## Finding the right band gap among crystals of three elements

Here the search runs over 16 crystals of three elements: the aim is a band gap of 3.319 eV, within 0.200 eV, and each candidate is calculated on its own with G0W0@PBEsol in VASP 6.6.1. The structures used here come from an earlier relaxation with PBEsol, a different method from the one used for the values.

The mean atomic mass of each candidate is already known, and is listed below.

```
candidate,structure,mean atomic mass (u)
Al3GaP4,P-43m,34.3
BaIBr,half-Heusler,114.7
Ga2InN3,P3m1,49.4
Zn3CdS4,P3m1,54.6
LaAlO3,Imma,42.8
GaAl3N4,Pm-3m,25.8
Al4AsP3,P3m1,34.5
FeAsI,Pmn2_1,85.9
KZnF3,cubic perovskite,32.3
AlInAs2,R3m,72.9
YGaN2,P3m1,46.7
SrBi2O6,P-31m,66.8
BaTiO3,cubic perovskite,46.6
CaZnO2,P3m1,34.4
YNiBi,half-Heusler,118.9
TiNiGe,half-Heusler,59.7
```

Previous results for crystals of three elements suggest a useful rule: where the mean atomic mass is higher, the band gap is mostly smaller. The search makes use of this.

Beginning with Ga2InN3, we obtain a band gap of 1.078 eV. The result falls short, pointing to a crystal with a lower mean atomic mass. We take GaAl3N4, at 25.8 u, and obtain 3.387 eV. That settles it: this is the crystal that meets the target of 3.319 eV.